Locating a target in-plane stress for TiTaAl6 (P4/mmm) by scanning the biaxial strain in the (001) plane

The target is an in-plane stress of −1.7 GPa (within 0.3 GPa) for TiTaAl6 (P4/mmm). Calculations with PBE in GPAW locate the required biaxial strain in the (001) plane. Within this study, simulations are restricted to -1, -0.5, +0.5 and +1 %.

Starting from +0.5 %, the result is 1.4 GPa. The value so far is too high. Since more stretching needs more tensile stress, the next run uses −1 % and gives −3.1 GPa. Following a straight line through the latest pair of runs points to roughly −0.53 %. The calculation at −0.5 % returns −1.5 GPa. This value is within the tolerance, and the search stops here after three runs.